Biaxial strain in the (11-20) plane required for a target volume per atom in MgZnCdO3 (P-3m1)

The question considered is which biaxial strain in the (11-20) plane brings the volume per atom of MgZnCdO3 (P-3m1) to 11.22 Å³, with a tolerance of 0.02 Å³. It is answered by SevenNet-l3i5 calculations in SevenNet 0.13.0. The search is restricted to the computed settings, namely -2, -1, 0, +1 and +2 %.

Starting at 0 %, the value obtained is 11.10 Å³. As stretching a crystal usually gives it more volume, and the value obtained so far was too low, the search continued with +1 %. The result was 11.22 Å³. As the result falls within the tolerance, the search is complete.